The task is to find which of 13 crystals that contain molybdenum has a Young's modulus of 49 GPa, within 10 GPa. The Young's modulus is computed with PET-OMat-S in UPET, one candidate at a time. Earlier calculations give the following values of formation energy for the candidates:

| candidate | structure | formation energy (eV/atom) |
|---|---|---|
| Ni3Ag3Mo2 | Pm | 0.396 |
| TaW2Mo | Ama2 | 0.080 |
| Ti3Ru2Mo | P4/mmm | −0.524 |
| CoRuMo4 | R-3m | 0.618 |
| TiCo4Mo | Pmma | −0.136 |
| TaMo5N6 | Cm | −0.541 |
| HfNb2Mo3N6 | P-62m | −0.845 |
| VW2MoSi8 | Cmmm | −0.400 |
| TaMo | Cmmm | −0.095 |
| AlCo2Mo | Cmmm | −0.149 |
| TiMoN | Imma | −0.840 |
| RuMoN2 | P-3m1 | 0.044 |
| Al9CdCoMo | P-6m2 | −0.081 |

For crystals that contain molybdenum, previous results indicate that the Young's modulus mostly falls as the formation energy rises: a higher formation energy tends to mean a lower Young's modulus. The choice of candidate follows this trend. First up is TaMo, with a calculated Young's modulus of 174 GPa. To bring the value down toward the target, we try a higher formation energy. Ni3Ag3Mo2, at 0.396 eV/atom, gives 93 GPa. Too high. We move to a crystal with a higher formation energy, namely CoRuMo4 (0.618 eV/atom), which gives 44 GPa. That meets the requirement, and this crystal is the one the search was after. The search took three runs.